A target substitution energy among barium-doped crystals

Here's a search through 11 barium-doped crystals for a substitution energy of 9.505 eV (tolerance 0.100 eV). Each substitution energy is a MACE-MPA-0 calculation in MACE 0.3.16, done one candidate at a time.

The table below lists the distance to the site's neighbours of each candidate, as known from earlier calculations.

```
candidate  crystal structure                                                               defect  mean distance to neighbours (Å)
LiTaO3                   R3c                                           Ba-doped, cell of 40 atoms                             2.51
LaYScAlO6                 R3                                           Ba-doped, cell of 40 atoms                             2.56
SrHfP2                  R-3m                                           Ba-doped, cell of 28 atoms                             3.08
ThSbTe                P4/nmm                                           Ba-doped, cell of 24 atoms                             3.44
SrTl                  P4/mmm  Ba-doped, +2.4% biaxial strain in the (001) plane, cell of 32 atoms                             3.86
LaMg2TaO6                R-3                                           Ba-doped, cell of 40 atoms                             2.62
LaIrSi3                 I4mm                                           Ba-doped, cell of 25 atoms                             3.33
KPd2O3                  R-3m                                           Ba-doped, cell of 48 atoms                             2.72
LaSb               rock salt                                           Ba-doped, cell of 32 atoms                             3.41
LaTaO4                Cmc2_1                                           Ba-doped, cell of 24 atoms                             2.83
Rb                       bcc                                           Ba-doped, cell of 32 atoms                             4.84
```

What helps here is that, in earlier results for barium-doped crystals, a larger distance to the site's neighbours has mostly come with a lower substitution energy. So the distance to the site's neighbours can guide which one to check. Ba-doped SrHfP2 comes first, at 0.525 eV. That's below the target. Next is Ba-doped LiTaO3, whose distance to the site's neighbours is smaller at 2.51 Å, and it gives 9.547 eV. This crystal fits 9.505 eV, which means the search is over after two runs.